# Biaxial strain in the (001) plane as a handle on the density of CoSi (P2_13)

What we want is the biaxial strain in the (001) plane at which CoSi (P2_13) has a density of 6.712 g/cm³, give or take 0.006 g/cm³. To find it, we run PBEsol calculations in GPAW 26.7.0. Here the choice is fixed in advance: a run is possible at -0.5, 0, +0.5 and +1 % and at no other setting.

Starting with 0 %, the result is 6.791 g/cm³. Here is the reasoning. The value is too high, and stretching a crystal usually lowers its density. Following that, we pick +1 % and get 6.708 g/cm³. That is within the tolerance, so we stop. Between the runs, an interpolation puts exactly 6.712 g/cm³ at about +0.952 %.